The aim is to find the biaxial strain in the (0001) plane at which the volume per atom of VMn4Cr2W (R-3m) reaches 11.658 Å³, within 0.020 Å³. This is determined by calculations with PBEsol in SIESTA 5.4.2. Calculations are available only at 0, +0.75, +1.5 and +2.25 %.

At +1.5 %, the first calculation yielded 11.783 Å³. As the result is too high and stretching a crystal usually gives it more volume, the search was moved accordingly. With +0.75 %, 11.698 Å³ was obtained. The step was too small. A run further along, at 0 %, resulted in 11.611 Å³. Neither 0 % nor +0.75 % gives a result within the tolerance of the target, although 11.658 Å³ lies between the two. No further settings are available between them. The best result is 11.698 Å³, obtained with +0.75 %, and the target corresponds to about +0.41 % on a straight line between the two results.